Finding the share of S replaced by Se that gives CdS (zinc blende) its desired band gap

Calculations with PBE, performed in Quantum ESPRESSO, are used to locate the share of S replaced by Se at which CdS (zinc blende) has a band gap of 0.739 eV, within 0.030 eV. Within this study, a crystal can be computed at 0, 25, 50, 75 and 100 % only.

A first calculation at 25 % yields 0.834 eV.
This is too high, and a single run does not show which way to go, so a second run is made at 75 %. It gives 0.567 eV.
Drawing a straight line through the last two points places the target near 43 %. The run is made at 50 %, the nearest possible setting, and returns 0.675 eV.
This search finds no suitable setting. The results for the neighbouring settings 25 % and 50 % enclose 0.739 eV, though neither comes within the tolerance. The nearer result belongs to 50 %, at 0.675 eV, and a linear interpolation between the pair meets the target at about 40 %.